A search of crystals of space group P2_1/m for a chosen formation energy

Which of 8 crystals of space group P2_1/m comes to a formation energy of -0.2122 eV/atom, give or take 0.0200 eV/atom? To find out, PBE calculations in CP2K are run for one candidate at a time.

The following table gives, for each candidate, the volume per atom obtained in earlier calculations.

| candidate | volume per atom (Å³) |
|---|---|
| VCo2PdSi2 | 12.4 |
| TiIrSi2 | 14.4 |
| NiPdGe2 | 15.4 |
| VCo2NiSi2 | 11.6 |
| VCo2PtSi2 | 12.3 |
| Ge3C | 18.3 |
| TiPdSi2 | 15.2 |
| PdPt3Si4 | 15.3 |

Among crystals of space group P2_1/m, a larger volume per atom has generally gone together with a higher formation energy in earlier results, which helps to decide which candidate to try. The first candidate is TiIrSi2, with a calculated formation energy of -0.5768 eV/atom. Since the result lies below the target, the next candidate should have a larger volume per atom. The crystal NiPdGe2, with 15.4 Å³, gives -0.3550 eV/atom. As the result is too low, the search moves to a larger volume per atom and takes Ge3C (18.3 Å³), which comes out at 0.8450 eV/atom. The search ends here without a match. Taken together, the results so far and the rule that guided the search place the volume per atom of the wanted crystal between 15.4 Å³ and 18.3 Å³, yet none of the untried candidates falls in that range. The closest value found was that of NiPdGe2, at -0.3550 eV/atom.